Finding a crystal with the right formation energy among crystals of four elements

The question here is which of 14 crystals of four elements has a formation energy of -2.790 eV/atom, within 0.100 eV/atom. We calculate the formation energy one candidate at a time with r2SCAN in VASP.

From earlier calculations, we already know the volume per atom of each candidate:

```
candidate    structure  volume per atom (Å³)
LiAuPbN2         P-4m2                 15.15
LuAlGa2O6           R3                 10.33
WMoS2O2           Cmmm                 14.39
Al3NiPtRu         C2/m                 13.11
ZrHfCd2O6        Fm-3m                 13.59
ZrTi2GeO8        I-42m                 10.16
Hf2WSiO8           R3m                 25.44
AlIn6As5P2          Cm                 26.79
BiAs3Te4Se2       Imm2                 27.33
LaAl2BiO6        Fm-3m                 10.72
CsLiNb2O6       P4/mmm                 13.07
AlIn2AsP2         Imm2                 24.64
CoNi2PtSi4          Pm                 12.60
ZnSnAsP            P-4                 23.89
```

For crystals of four elements, earlier results suggest that a larger volume per atom mostly goes with a higher formation energy. That tells us which candidate to try.

Starting with ZrHfCd2O6, the formation energy is -2.486 eV/atom. Too high. CoNi2PtSi4, whose volume per atom is 12.60 Å³, is smaller in volume per atom and gives -0.537 eV/atom. With CoNi2PtSi4 we actually got further from the target, which the rule of thumb didn't predict. Clearly the volume per atom doesn't decide everything. Since the value is too high, the next candidate is ZrTi2GeO8, whose volume per atom is smaller (10.16 Å³). Result: -3.047 eV/atom. Linearly, the last two results point to a volume per atom near 10.41 Å³. The closest candidate still open is LuAlGa2O6 at 10.33 Å³, which gives -2.793 eV/atom. So this crystal is the one we wanted, and we are done.